## Tuning V3Mn3Sn2 (Amm2) to a chosen mean nearest-neighbour distance by varying the biaxial strain in the (001) plane

We want to find the biaxial strain in the (001) plane that brings the mean nearest-neighbour distance of V3Mn3Sn2 (Amm2) to 2.411 Å, give or take 0.002 Å, using PBEsol in VASP. Runs can be done at -1.6, -0.8, 0, +0.8 and +1.6 %, but not at any setting in between or beyond.

The search begins at +0.8 %, with a result of 2.415 Å.

Since the result is too high and the direction is not yet known, we make a second run at −0.8 %. The result is 2.445 Å.

Going this way did not help, so we try the other side at +1.6 % and get 2.405 Å.

Between +0.8 % and +1.6 %, two neighbouring settings, the result crosses the target of 2.411 Å, yet neither result is close enough to count. The best we can offer is +0.8 %, which gives 2.415 Å. Linear interpolation places the target near +1.12 %.